Calculations with PBEsol in the unnamed plane-wave code are used to answer one question: at which biaxial strain in the (001) plane does HfH2 (I4/mmm) reach an electron mean free path at 300 K of 12.2 nm, within 0.4 nm? Only a fixed set of settings can be run: -1.6, -0.8, 0, +0.8 and +1.6 %.

We start at 0 %. The result is 17.1 nm. That is too high. One run does not show which way to go, so a second run follows at −0.8 %. It gives 15.0 nm. The last two runs define a straight line. It meets the target at about −1.87 %, so we take the nearest setting, −1.6 %. The result is 12.2 nm. This meets the target of 12.2 nm within the tolerance. The search took three runs.